### Determination of the strain along [100] under uniaxial stress giving a set transverse strain for Si4GeSnN8 (Pm)

Question: at which strain along [100] under uniaxial stress does the transverse strain of Si4GeSnN8 (Pm) reach 0.22 %, within 0.02 %? Answered by calculations with PET-MAD-S 1.6+D3(BJ) in UPET. Only the settings -1, -0.5, +0.5 and +1 % are available for calculation.

At +1 %, the first run gives −0.24 %. The value is too low. Given that a crystal that is stretched in one direction usually shrinks across it, the appropriate next setting is −0.5 %. The run with −0.5 % gives 0.11 %. By a straight line through the last two points, the target lies at about −0.97 %. Next run at −1 %, the nearest possible setting, gives 0.22 %. This is close enough to the target, and the search ends here after three runs.